We ask at which biaxial strain in the (001) plane the minimum direct gap of ZnCd2Te2S (Imm2) reaches 0.667 eV within 0.008 eV, and answer this with PBEsol calculations in Quantum ESPRESSO 7.5. Before these calculations, the crystal structures are relaxed with LDA. We compute this quantity only at -2, -1, 0, +1 and +2 %.

At 0 %, the calculation yields 0.646 eV. The value falls short of the target. Since one run does not reveal the direction, we calculate a second point at −1 % and obtain 0.604 eV. We reverse direction and run at +1 %, because the last step led away from the target, and obtain 0.686 eV. The search ends without a match. Setting +1 % gives the closest result, 0.686 eV, while the target of 0.667 eV falls between the values for 0 % and +1 %. Interpolating linearly, we estimate that the target corresponds to about +0.5 %.